Tuning the minimum direct gap of BiSbTe2S (R3m) by biaxial strain in the (0001) plane

This entry determines the biaxial strain in the (0001) plane at which the minimum direct gap of BiSbTe2S (R3m) reaches 1.187 eV, within 0.020 eV, using r2SCAN+D4 calculations in VASP. The data cover the settings -2, -1, 0, +1 and +2 % and no others.

The search begins at +1 %, with a result of 0.996 eV. The result falls short of the target. To find the direction, a second run follows at +2 % and yields 0.904 eV. Drawing a straight line through the two latest results puts the target near -1.1 %. At -1 %, the nearest setting, the result is 1.174 eV. That result meets the target of 1.187 eV within the tolerance, so no further runs are needed.